# Which number of layers brings MoSe2 (P6_3/mmc) to the wanted band gap

At which number of layers does MoSe2 (P6_3/mmc) reach a band gap of 1.40 eV, within 0.02 eV? I worked this out with LDA (VWN) calculations in FLEUR. The crystal structures were relaxed with rVV10 before these calculations. Only 1, 2, 3 and 4 layers are available as settings for these runs.

Starting at 4 layers, the calculation gave 0.90 eV. Because the starting run was at the edge of the settings and fell short, the candidates narrowed to one side. Running 2 layers gave 1.11 eV. Still short of the target after a step the right way, I tried 1 layer, which gave 1.39 eV. With that, the target of 1.40 eV is met within the tolerance, and the search is done.